## Searching crystals of the NiAs type for a specified band gap

Among 10 crystals of the NiAs type, one with a band gap of 0.647 eV to within 0.070 eV is sought. Candidates are calculated one after another, using r2SCAN+D3(BJ) in GPAW 26.7.0. The table below lists the volume per atom of each candidate, taken from earlier calculations.

```
candidate	volume per atom (Å³)
GaN	9.591
CdSe	22.791
AlN	8.360
GaSe	20.295
GaS	17.625
BN	5.332
GeC	10.326
ZnS	16.117
BeTe	18.911
GaAs	18.791
```

Among crystals of the NiAs type, a larger volume per atom has in earlier results mostly gone with a smaller band gap, and the choice is made accordingly.

The first candidate is AlN, with a calculated band gap of 5.718 eV. With the value too high, the next choice is CdSe, whose volume per atom of 22.791 Å³ is larger. The calculation gives 0.619 eV. The value is within the tolerance of the target, so this is the crystal that was looked for, and two runs were needed.